The question here is which pressure brings the lattice parameter a of SiC (zinc blende) to 4.329 Å, within 0.005 Å. I ran Tersoff in LAMMPS to find it. The available runs cover 0, 5, 10 and 20 GPa and nothing in between.

I start at 0 GPa and get 4.359 Å. At this point the value was too high, and it is known that pressure usually shortens the lattice parameters. Following that, I tried 10 GPa, which gave 4.300 Å. From a straight line through the last two runs I expect the target near 5.1 GPa, so I go to 5 GPa, the closest available. The result is 4.328 Å. At 5 GPa I get 4.328 Å, which meets the target of 4.329 Å. In total I made three runs.